Our question concerns TiCd2SnO6 (R3): which biaxial strain in the (0001) plane yields a minimum direct gap of 2.08 eV within 0.01 eV? We proceed by running LDA calculations in CP2K. Structural relaxation was carried out earlier with r2SCAN and not repeated for these calculations. Since calculations could be done at -1.6, -0.8, 0, +0.8 and +1.6 % only, the question must be answered among these values.

At 0 %, the starting point, the result is 2.20 eV. Too high so far. Since one run alone does not show which way to go, a second one follows at −1.6 %, yielding 2.30 eV. A linear estimate based on the last two results gives about +1.92 %. The closest setting available is +1.6 %, and there the result is 2.07 eV. Since this is within the tolerance of the target value, the search is complete after three runs.

All of the calculations mentioned so far appear below, listed in the order in which they were run.

```
strain (%)  minimum direct gap (eV)
0                              2.20
−1.6                           2.30
1.6                            2.07
```